# Which of the crystals of space group P6/mmm that contain aluminium has the wanted Fermi velocity

The task is to find, among 8 crystals of space group P6/mmm that contain aluminium, one with a Fermi velocity of 6.283 ×10⁵ m/s, within 0.100 ×10⁵ m/s. Candidates are calculated one by one with PBEsol in VASP.

The table lists the mean nearest-neighbour distance of each candidate from earlier calculations.

```
candidate  mean nearest-neighbour distance (Å)
VAl2                                     2.554
ThAl2                                    2.781
ZrAl2                                    2.691
TaAl2                                    2.643
CrAl2                                    2.497
ScAl2                                    2.717
SrAl2                                    2.911
HfAl2                                    2.693
```

For crystals of space group P6/mmm that contain aluminium, mean nearest-neighbour distance and Fermi velocity mostly rise together in earlier results. A larger mean nearest-neighbour distance thus points to a higher Fermi velocity. This rule is limited to crystals of space group P6/mmm that contain aluminium. The search begins with VAl2. The result is 2.405 ×10⁵ m/s. Too low. Next comes ThAl2, whose mean nearest-neighbour distance is larger at 2.781 Å. Its result is 4.419 ×10⁵ m/s. Since the result is too low, the next choice is SrAl2, with a larger mean nearest-neighbour distance of 2.911 Å. The calculation gives 6.272 ×10⁵ m/s. Its result lies within the tolerance of the target value, 6.283 ×10⁵ m/s. This crystal is the one sought.